To locate the strain along [010] under uniaxial stress giving a transverse strain of 0.19 % (within 0.03 %) for MgCd2Se3 (Cmc2_1), a series of r2SCAN calculations was run in the unnamed code. The grid of settings comprised -1, -0.5, +0.5 and +1 % only.

At +1 %, the initial calculation yielded -0.35 %. The result was too low. It is known that a crystal that is stretched in one direction usually shrinks across it. The search therefore moved to +0.5 %, and this run gave -0.17 %. From the last two points, a linear estimate put the target at roughly -0.50 %. The closest setting, -0.5 %, was used next and gave 0.18 %. The value was within the tolerance, and the search was complete after three runs.